A screen of crystals of three elements by electronic permittivity

We look for a crystal with an electronic permittivity of 5.04, allowing 0.06, among 8 crystals of three elements. One candidate at a time is calculated with r2SCAN+D3(BJ)-ATM in the unnamed code. The crystal structures were relaxed beforehand with r2SCAN, a different method from the one used for the values here.

The table below lists the band gap of each candidate, taken from earlier calculations.

| candidate | band gap (eV) |
|---|---|
| MgAl2O4 (R3m) | 5.49 |
| HfSiO4 (I4_1md) | 3.97 |
| SiGeO4 (I4_1md) | 4.02 |
| SiCN2 (Pmn2_1) | 1.97 |
| ScNbO4 (I4_1/a) | 3.84 |
| YNbO4 (I4_1/a) | 4.36 |
| ThZr2O6 (C2/m) | 5.02 |
| ThTi2O6 (C2/m) | 3.44 |

Earlier data on crystals of three elements show a tendency that helps here. Those with a larger band gap mostly have a lower electronic permittivity, and the next candidate is chosen accordingly.

The search starts with HfSiO4, which gives 4.04. The result falls short, and the next choice is SiCN2, whose band gap of 1.97 eV is smaller. It yields 5.13. Because this is too high, we try ThTi2O6, which has a larger band gap (3.44 eV), and obtain 5.05. The search ends with this crystal, after three runs.